Determination of the strain along [0001] under uniaxial stress at which CaAl2GaAs (P3m1) attains a specified mean nearest-neighbour distance

The aim is a mean nearest-neighbour distance of 2.6392 Å (tolerance 0.0009 Å) for CaAl2GaAs (P3m1), to be reached by adjusting the strain along [0001] under uniaxial stress. All runs are carried out with CP2K at the PBE level. Calculations are available only at the settings -3, -2, -1 and 0 %.

The initial run is carried out at 0 % and gives 2.6420 Å.
So far the value is too high. It is known that stretching a crystal usually moves its atoms apart, and the search is therefore moved to -2 %, where 2.6331 Å results.
On a straight line through the last two results the target lies near -0.6 %. This is approximated by -1 %, which gives 2.6373 Å.
A setting that meets the tolerance is not found. The target, 2.6392 Å, is bracketed by the results for the neighbouring settings -1 % and 0 %. The closer of these is -1 %, which gives 2.6373 Å. An estimate of about -0.6 % for the setting that would reach the target is obtained by linear interpolation.